# A search by Young's modulus among crystals that contain nickel

This search goes through 8 crystals that contain nickel to find a Young's modulus of 170.56 GPa, within 4.00 GPa. We calculate the Young's modulus with MACE-MPA-0 in MACE 0.3.16 for one crystal at a time. Earlier calculations provide the following values of the volume per atom for the candidates.

```
candidate     structure  volume per atom (Å³)
Ni4Pt4Si5Ge3         Pm                14.346
NiAu2Pd2Pt3        Fmm2                15.723
ZnNi2PdSb4         P2/m                19.733
TiZn2Ni         Heusler                13.508
HfTaNi6           P-6m2                12.618
Mg12Co5Ni          C222                17.212
ZnNiPCl           I-4m2                17.078
Ni3Pd2             C2/m                12.838
```

Earlier results for crystals that contain nickel guide the search. In these crystals, the Young's modulus is mostly lower when the volume per atom is larger.

1. A first calculation for TiZn2Ni yields 114.02 GPa.
2. Too low, so we pick a crystal with a smaller volume per atom, namely HfTaNi6 at 12.618 Å³. It yields 230.80 GPa.
3. A straight line through the last two results puts the target at a volume per atom of about 13.077 Å³. Among the crystals left, Ni3Pd2 comes nearest with 12.838 Å³, and it gives 168.96 GPa.

This value meets the target of 170.56 GPa, so the search has found its crystal.